Of 14 crystals that contain magnesium, one is sought whose maximum zone-centre phonon frequency without LO shift is 546 cm⁻¹, within 20 cm⁻¹. Runs use MACE-MPA-0 in MACE 0.3.16, one candidate after another.

Earlier calculations give the bulk modulus of each candidate, as listed below.

| candidate | structure | bulk modulus (GPa) |
|---|---|---|
| Mg5CuO6 | Cmmm | 157 |
| Mg4ZnS5 | I4/m | 73 |
| MgHf2ZnO6 | R3 | 149 |
| LiMg2InS4 | I-42m | 47 |
| MgCd4Te5 | Imm2 | 33 |
| MgZn2SnO4 | Pm | 75 |
| KMg9Co2 | P6/mmm | 24 |
| Mg2Zn2HgO5 | R3m | 106 |
| LaMg2NbO6 | C2/m | 119 |
| MgTi4MnO8 | F-43m | 157 |
| MgAl4CuO8 | F-43m | 180 |
| Mg3Pd3P4 | P-43m | 87 |
| MgCd3O4 | P3m1 | 91 |
| MgCd5Se3S3 | Pm | 45 |

Among crystals that contain magnesium, a higher bulk modulus has mostly gone with a higher maximum zone-centre phonon frequency without LO shift in earlier results. The search uses this as a guide, within crystals that contain magnesium.

Starting with MgHf2ZnO6, the result is 625 cm⁻¹. Above the target, so the search moves to a lower bulk modulus. LaMg2NbO6, with 119 GPa, gives 743 cm⁻¹. LaMg2NbO6 does not follow the guide: its result is further off. Bulk modulus alone does not decide the matter, and the search continues. Since the value is too high, Mg4ZnS5 is chosen for its lower bulk modulus of 73 GPa. Its result is 281 cm⁻¹. On a linear estimate the target needs a bulk modulus of about 99 GPa. Among the remaining candidates, Mg2Zn2HgO5 is closest at 106 GPa. Its result is 586 cm⁻¹. A straight line through the two latest results meets the target at a bulk modulus of about 102 GPa. MgCd3O4 (91 GPa) is the nearest still untried, and it gives 536 cm⁻¹. That result meets the target of 546 cm⁻¹, and the search stops after five runs.